**Finding the biaxial strain in the (0001) plane that gives Li2ZnCdP2 (R3m) the wanted minimum direct gap**

Target: a minimum direct gap of 0.933 eV for Li2ZnCdP2 (R3m), within 0.008 eV, to be reached by adjusting the biaxial strain in the (0001) plane. Runs use PBEsol in VASP 6.6.1. The settings open to us are limited to -2, -1, 0, +1 and +2 %.

Run one is at 0 % and gives 0.975 eV. Too high, with no direction known from one run. Second run at −2 %: 1.009 eV. Drawing a straight line through the last two results puts the target near +2.5 %. Next run at +2 %, the nearest available, gives 0.857 eV. The results at 0 % and +2 % bracket the target. A run at +1 %, in between, gives 0.934 eV. This is within the tolerance, so the search ends.